**Adjustment of share of Ni replaced by Ir to a target lattice parameter a in Ni3PdSi4 (Pm)**

Calculations with PBEsol, carried out in the unnamed code, are used to find the share of Ni replaced by Ir at which Ni3PdSi4 (Pm) has a lattice parameter a of 5.408 Å, to within 0.010 Å. At settings other than 0, 16.7, 50, 83.3 and 100 %, no runs could be done.

A first run is made at 16.7 %. It gives 5.281 Å. The result falls short of the target, and one run alone does not show which way the setting should change. A second run at 83.3 % gives 5.407 Å. At 83.3 % the value is 5.407 Å, which satisfies the target. In all, two runs were required.